Searching crystals of space group Fm-3m for a wanted effective electron mass

Which of 12 crystals of space group Fm-3m has an effective electron mass of 0.705 mₑ, within 0.020 mₑ? We calculate the effective electron mass for one candidate at a time. Each run uses PBEsol in VASP 6.6.1.

The band gap of each candidate was calculated earlier. The next table gives these values.

```
candidate   band gap (eV)
K2AgBiCl6           1.562
K2LuCuI6            1.337
NaTlCl3             0.556
Ca2RuH6             2.373
Ag2PtCl6            1.258
Cs2PtF6             2.702
Cs2AgBiF6           2.522
NbVAg2O6            0.350
SrCaSn2O6           1.481
Rb2AgBiCl6          1.572
Cs2AgBiCl6          1.594
Sr2HfTiO6           2.490
```

We know something about crystals of space group Fm-3m from earlier results. Their band gap and effective electron mass mostly rise together. So a candidate with a larger band gap likely has a larger effective electron mass.

The first candidate is Ca2RuH6. Its effective electron mass comes out as 0.660 mₑ. The result is below the target. The next candidate should have a larger band gap. We take Sr2HfTiO6, whose band gap is 2.490 eV. It gives 0.594 mₑ. Here the rule of thumb does not hold. The result for Sr2HfTiO6 went the wrong way. The band gap is not the only thing that counts. We try further candidates. We are below the target. Next is Cs2PtF6, with a larger band gap of 2.702 eV. Its result is 2.551 mₑ. A straight line through the last two results puts the target at a band gap of about 2.502 eV. Of the remaining candidates, Cs2AgBiF6 comes nearest, with 2.522 eV. It gives 0.702 mₑ. The value agrees with 0.705 mₑ within the tolerance. So this crystal is the one we wanted.